We seek the pressure at which Mg (hcp) has a lattice parameter a of 3.1518 Å (tolerance 0.0070 Å). The lattice parameter a is calculated with PW91, using GPAW. We may carry out runs at 0, 1.5, 3 and 6 GPa and at no intermediate or additional settings.

The first run, at 0 GPa, gives 3.1961 Å. The current result is too high. Given that pressure usually shortens the lattice parameters, 3 GPa is the sensible next choice, and it yields 3.1202 Å. Linearly, the target would lie at about 1.8 GPa. The closest setting available is 1.5 GPa. It gives 3.1553 Å. That lies within the tolerance, and the search is complete after three runs.